We want to find which of 12 crystals that contain cadmium has a minimum direct gap of 0.89 eV, within 0.10 eV. We calculate the minimum direct gap for one candidate at a time with LDA in SIESTA 5.4.2. The crystal structures come from an earlier relaxation with PBEsol. Each candidate comes with a known mean atomic mass, listed in the table below.

| candidate | structure | mean atomic mass (u) |
|---|---|---|
| MgCd3Te4 | R3m | 108.99 |
| Zn3CdS4 | Amm2 | 54.60 |
| Mg2CdO3 | P-3m1 | 34.84 |
| ZnCdSe2 | Cm | 83.93 |
| Mg5CdO6 | Cm | 27.49 |
| MgCdSe2 | P3m1 | 73.66 |
| CaCdS2O8 | Amm2 | 28.72 |
| CdCu2SiTe4 | I-42m | 97.25 |
| Al2CdS4 | I-4 | 42.09 |
| ZnCd2HgS4 | Cm | 77.38 |
| Zn3Cd3SeS5 | P3m1 | 64.39 |
| In2CdS4 | I-4 | 67.18 |

To choose the next candidate, I rely on earlier results for crystals that contain cadmium: those with a higher mean atomic mass mostly have a smaller minimum direct gap.

Our first calculation treats MgCdSe2 and gives a minimum direct gap of 1.24 eV.

Since the last value is too high, the next candidate is ZnCdSe2, with a higher mean atomic mass of 83.93 u. We obtain 0.81 eV.

This matches 0.89 eV within the tolerance, so the search ends here after two runs.